To find a crystal with a minimum direct gap of 6.26 eV, within 0.20 eV, among 12 crystals that contain potassium, we calculate the minimum direct gap of the candidates one by one, with HSE06@PBE in GPAW. For the structures themselves we relied on a previous relaxation with r2SCAN. The table below lists the known mean atomic mass of each candidate.

```
candidate   structure  mean atomic mass (u)
K2GeSnCl6          Pm                 48.22
KLaSn2O6        I-42m                 51.14
KYSn2O6          Amm2                 46.14
K2TaSbO6       P4/mmm                 47.69
K4ZnAsP           R3m                 46.81
K2PtCl4        P4/mmm                 59.30
KIO3               P1                 42.80
K3NaW2O6          P-3                 50.33
KSnP           P6_3mc                 62.93
KLaHf2O6       P4/mmm                 63.10
K2BaMgP2O8      P-3m1                 30.70
RbKTe3         Cmc2_1                101.47
```

Among crystals that contain potassium, a higher mean atomic mass has mostly gone with a smaller minimum direct gap in earlier results. We use this to decide which candidate to try.

First we calculate K2GeSnCl6 and obtain 3.95 eV. That is too low, so we turn to a crystal with a lower mean atomic mass: K2BaMgP2O8, whose mean atomic mass is 30.70 u. It gives 7.49 eV. If we draw a straight line through the last two results, the target falls at a mean atomic mass of roughly 36.79 u. The closest candidate left is KIO3, at 42.80 u, which yields 4.01 eV. Let us take stock. The results so far, read together with the guiding rule, place the wanted mean atomic mass between 30.70 u and 42.80 u, with 6.26 eV as the aim. No candidate we have not yet tried falls inside that window, so the search stops here. The nearest we came was 7.49 eV, for K2BaMgP2O8.